Screening of crystals that contain lead for a target maximum zone-centre phonon frequency without LO shift

Which of 10 crystals that contain lead has a maximum zone-centre phonon frequency without LO shift of 576 cm⁻¹, within 20 cm⁻¹, is examined here with PBEsol in SIESTA, the maximum zone-centre phonon frequency without LO shift being calculated for one candidate at a time. As a starting point, the volume per atom of each candidate, as determined in earlier calculations, is shown below.

```
candidate         structure  volume per atom (Å³)
LiPb                WC type                 23.33
CaHf2PbO6            P4/mmm                 13.65
BaPbO3     cubic perovskite                 16.13
CdPb                WC type                 26.31
CaMg2Pb              P4/mmm                 27.26
HfPbO3                 P4mm                 14.06
Rb2PbClF6             Fm-3m                 21.30
Si4GePb                Imm2                 23.62
BaZr2PbO6              Pmm2                 14.62
PbS2                  Fd-3m                 26.03
```

In earlier results for crystals that contain lead, crystals with a larger volume per atom were mostly found to have a lower maximum zone-centre phonon frequency without LO shift, and this was taken into account in choosing the next candidate.

The first crystal examined is Rb2PbClF6, and its maximum zone-centre phonon frequency without LO shift is 451 cm⁻¹.

This result is too low, so a crystal with a smaller volume per atom is taken next: BaPbO3, with a volume per atom of 16.13 Å³. It gives 572 cm⁻¹.

This crystal is therefore the one that was sought, and the search was concluded after two runs.